This section records a search for the pressure at which the change in volume per atom of NaMgHBr2 (Pmmm) equals −1.6 % to within 0.2 %. All runs used PBEsol in VASP 6.6.1. The answer has to come from runs at 0.5, 1, 1.5 and 2 GPa, as I cannot run at any other setting.

At 1 GPa, the first run gives −2.9 %. That is too low, and one run does not show which way to go, so I made a second run at 0.5 GPa. It gives −1.5 %. With this result the search is finished, after two runs in total.